This search looks among 13 films that contain oxygen for one with an electron affinity of 3.1 eV, within 0.2 eV. Candidates are calculated one by one with PBE in SIESTA. These calculations start from structures relaxed with a different method, PBEsol. Earlier calculations report the band gap for all candidates. The values are collected in the following table.

| candidate | crystal structure | film | band gap (eV) |
|---|---|---|---|
| HfGeO4(100) | I-4m2 | 3.8 Å | 3.17 |
| WPbO4(001) | I4_1/a | 8.9 Å | 2.96 |
| KClO4(001) | Pnma | 7.3 Å | 5.91 |
| Sc2O3(11-20) | P-3m1 | 10.1 Å | 3.17 |
| GaInO3(100) | C2/m | 19.1 Å | 1.73 |
| LaTaO4(010) | Cmc2_1 | 7.3 Å | 3.20 |
| Y2O3(0001) | R-3c | 7.5 Å | 3.21 |
| YNbO4(010) | C2/c | 10.9 Å | 3.37 |
| La3YO6(010) | Cm | 3.9 Å | 3.29 |
| Mg2ZnCdO4(110) | P4mm | 6.6 Å | 1.44 |
| RuWO4(001) | P-42_1m | 11.3 Å | 0.18 |
| Mg3ZnO4(110) | P4/mmm | 10.6 Å | 2.71 |
| AlAuO2(11-20) | R-3m | 4.3 Å | 0.86 |

Among films that contain oxygen, a larger band gap mostly goes with a smaller electron affinity. This follows from earlier results and guides the search.

The search begins with KClO4(001). Its electron affinity is 1.4 eV. This is under the target. Next is La3YO6(010), with a smaller band gap of 3.29 eV. The result is 0.7 eV. The result for La3YO6(010) went the wrong way. The band gap is clearly not the only factor. The search goes on. Since the value is too low, we move to a smaller band gap. The candidate is AlAuO2(11-20) (0.86 eV), which gives 3.8 eV. A straight line through the last two points suggests a band gap of about 1.41 eV. The candidate left that comes nearest is Mg2ZnCdO4(110), with 1.44 eV. It gives 3.2 eV. The result is close enough to the target of 3.1 eV. This crystal is the answer, found after four runs.